Finding a crystal with a chosen maximum atomic spin moment among crystals that contain platinum

This part records a search among 8 crystals that contain platinum for a maximum atomic spin moment of 0.6 μB, within 0.1 μB. Each candidate was calculated on its own with PBE+D3(BJ) in GPAW 26.7.0.

From earlier calculations I already have the mean nearest-neighbour distance of every candidate. They are listed here:

| candidate | mean nearest-neighbour distance (Å) |
|---|---|
| V2Pt2TeS7 (P3m1) | 2.4231 |
| VPtTe4 (P2/m) | 2.6903 |
| VPt2Se6 (C2/m) | 2.5158 |
| VPt2Te6 (C2/m) | 2.6938 |
| HfVPtSe6 (P3m1) | 2.5639 |
| VPtSe3S (Pm) | 2.4244 |
| VPt2Te2Se4 (C2/m) | 2.5538 |
| V2Pt2Se7S (P3m1) | 2.4929 |

Among crystals that contain platinum, the earlier calculations mostly pair a larger mean nearest-neighbour distance with a larger maximum atomic spin moment. I applied this rule only to crystals that contain platinum when choosing the next candidate.

The search began with VPtSe3S, which gave a maximum atomic spin moment of 1.0 μB. The value lies above the target, so I went on to V2Pt2TeS7, whose mean nearest-neighbour distance is smaller (2.4231 Å). It gave 0.6 μB. V2Pt2TeS7 gives 0.6 μB, close enough to 0.6 μB. In total I needed two runs.